# Finding the biaxial strain in the (001) plane that gives ZrTiSiGe (Pm) the in-plane stress we want

The question here is simple: which biaxial strain in the (001) plane gives ZrTiSiGe (Pm) an in-plane stress of -3.8 GPa, to within 0.4 GPa? We answer it step by step with PET-OMAD-S calculations in UPET. We are limited to a fixed set of settings here, namely -1.5, -0.75, +0.75 and +1.5 %, so no other values can be chosen.

Our first calculation is at -0.75 %. The result is -1.9 GPa. With the value currently too high, we can use the fact that more stretching needs more tensile stress. This points us to -1.5 %, which gives -3.8 GPa. This lies within the tolerance, so the search is finished after two runs.